This page tracks a search for the strain along [001] under uniaxial stress that brings the volume per atom of WMo2Si6 (C222) to 13.23 Å³ within 0.01 Å³, with each run done in Quantum ESPRESSO at the PBEsol level. The calculations can only be carried out at -2.4, -1.6, -0.8 and 0 %, so the answer has to come from among these settings.

A first run at −0.8 % comes out at 13.18 Å³. Our current value is too low. Physics points the way here: stretching a crystal usually gives it more volume. Following that, we moved to 0 % and obtained 13.23 Å³. This meets the tolerance, and the search is finished.